## Which value of the strain along [100] under uniaxial stress brings BaZn2As2 (Pnma) to the wanted volume per atom

To see where the volume per atom of BaZn2As2 (Pnma) comes to 21.565 Å³ within 0.030 Å³, I varied the strain along [100] under uniaxial stress and calculated each case with LDA in GPAW. Any run I do has to be at one of -3, -1.5, 0, +1.5 and +3 %, as no other settings are possible.

Starting at 0 %, I got a value of 21.713 Å³. The last result was too high, and since stretching a crystal usually gives it more volume, -3 % was the sensible next setting. That run gave 21.397 Å³. The last two runs, joined by a straight line, point to about -1.4 %. I went with -1.5 %, the closest I could do, which gave 21.551 Å³. Close enough to the target, so I stopped here.